Selection among crystals of space group R-3m that contain bromine by band gap

This section searches 8 crystals of space group R-3m that contain bromine for a band gap of 2.58 eV within 0.10 eV, calculating one candidate after another with r2SCAN in the unnamed code. For every candidate the mean atomic mass is available in advance:

| candidate | mean atomic mass (u) |
|---|---|
| MnBr2 | 72 |
| TlBr2 | 121 |
| NiBr2 | 73 |
| Ag2BrCl | 83 |
| Rb2BrCl | 72 |
| Na2IBr | 63 |
| RbAgBr2 | 88 |
| Na2BrF | 36 |

The choice is guided by earlier results for crystals of space group R-3m that contain bromine, in which a higher mean atomic mass was mostly accompanied by a smaller band gap.

1. Na2BrF is calculated first. Its band gap is 3.80 eV.
2. Since the value lies above the target, MnBr2 is chosen for its higher mean atomic mass of 72 u. It yields 2.59 eV.

This is the crystal sought. The search is complete after two runs.